Finding the thickness of a film with (11-20) faces that gives GaAlAs2 (R3m) a chosen ionisation energy

For GaAlAs2 (R3m), the question is which thickness of a film with (11-20) faces brings the ionisation energy to 5.360 eV, within 0.005 eV. Runs with LDA in VASP settle it. Calculations are available only at the following settings: 4, 6, 8 and 10 Å.

A first calculation at 4 Å yields 5.610 eV.

The first run used a setting at one end of the available range, and its value came out too high. Only the settings on one side of it therefore remain, and the next is 8 Å, which gives 5.360 eV. The result meets the target of 5.360 eV within the tolerance, which ends the search after two runs.